**Setting the mean nearest-neighbour distance of BaSr2Ti2SnO9 (P3m1) through the biaxial strain in the (11-20) plane**

Take BaSr2Ti2SnO9 (P3m1). We change its biaxial strain in the (11-20) plane until the mean nearest-neighbour distance is 2.110 Å, within 0.002 Å. The calculations are PET-OMat-S, done in UPET 0.3.1. There are runs at 0, +1, +2 and +3 %. Those are the only settings we can use.

The search begins at 0 %, which gives 2.147 Å. With the extreme setting yielding an excessive value in the first run, the remaining candidates all lie on a single side. The subsequent calculation at +1 % returns 2.129 Å. Draw a straight line through the last two runs. It hits the target at about +2.1 %. The nearest setting we can use is +2 %, and it gives 2.117 Å. A linear estimate from the last two points puts the target near +2.6 %. We run at +3 %, the closest available setting. That gives 2.109 Å. This is close enough to 2.110 Å. We are done, after four runs.